### Control of the density of WMo3N4 (P6_3mc) by pressure

This search seeks the pressure at which the density of WMo3N4 (P6_3mc) equals 10.89 g/cm³ within 0.01 g/cm³, computed with r2SCAN in the unnamed plane-wave code. The accessible settings are restricted to 0, 2.5, 5 and 7.5 GPa.

At 2.5 GPa, the result is 10.96 g/cm³.

The value is too high. Since pressure raises the density, the next setting is 0 GPa, which gives 10.89 g/cm³. This meets the target of 10.89 g/cm³ within tolerance, ending the search after two runs.